# Reaching a chosen in-plane stress in RbBrO3 (R3m) by adjusting biaxial strain in the (0001) plane

We want to find the biaxial strain in the (0001) plane at which RbBrO3 (R3m) attains an in-plane stress of 0.31 GPa, to within 0.04 GPa. This is done with a series of calculations using r2SCAN in GPAW 26.7.0. The settings available for the runs are limited to -1, -0.5, +0.5 and +1 %.

A first calculation at −0.5 % returns −0.23 GPa. The result up to this point is too low. It is known that more stretching needs more tensile stress, so the setting has to be shifted accordingly, and with +1 % the calculation gives 0.43 GPa. A linear estimate from the last two runs places the target at roughly +0.73 %, so the next run is at the nearest available setting, +0.5 %. It gives 0.23 GPa. Between the neighbouring settings +0.5 % and +1 % the result passes the target of 0.31 GPa, but neither of them lands within the tolerance. The search therefore stops here, with +0.5 % as the closest setting at 0.23 GPa. Drawing a straight line between the two results, one would expect to hit the target at about +0.70 %.